Finding the pressure at which VMnSbAs (P3m1) reaches a target density of states near the Fermi level

To find the pressure that gives VMnSbAs (P3m1) a density of states near the Fermi level of 0.71 states/eV per atom (within 0.01 states/eV per atom), I ran a series of PBE calculations in VASP. Before these calculations, the structures had been relaxed with a different method, PBEsol. The set of settings is fixed at 0, 2, 4 and 6 GPa, and runs outside that set are not possible.

A first run at 6 GPa comes out at 0.84 states/eV per atom. The first run used a setting at one end of the range, and its value came out too high. That leaves only the settings on one side, so the next run uses 2 GPa. It gives 0.75 states/eV per atom.

The linear estimate from the last two runs is about 0.2 GPa. The nearest setting I can use is 0 GPa, and it gives 0.71 states/eV per atom. That falls within the tolerance around the target, which ends the search.